For Co3Pd2PtO6 (C2/m), the pressure is sought at which the lattice parameter a equals 12.0376 Å to within 0.0040 Å. The runs use PW91 in SIESTA 5.4.2. Calculations can be done at 0, 2.5, 5 and 10 GPa and at no other setting.

A first calculation at 0 GPa yields 12.0602 Å.

It is known that pressure usually shortens the lattice parameters. With the current value too high, the search continues at 2.5 GPa, which yields 12.0388 Å.

The result lies close enough to 12.0376 Å, so the search stops after two runs.